The aim of this search is to find the biaxial strain in the (0001) plane at which the density of ZrHf2MoN4 (P3m1) reaches 10.572 g/cm³, within 0.030 g/cm³. Each run is a PET-OMat-S calculation in UPET 0.3.1. Calculations are possible at -2, -1, 0, +1 and +2 %. Settings in between these values are not covered.

The search starts at −2 %, where the result is 10.849 g/cm³. The current result is too high. Since stretching a crystal usually lowers its density, the next setting is chosen on the side that corrects this, which is 0 %. It gives 10.577 g/cm³. With this result inside the tolerance, the workflow stops, having used two runs in total.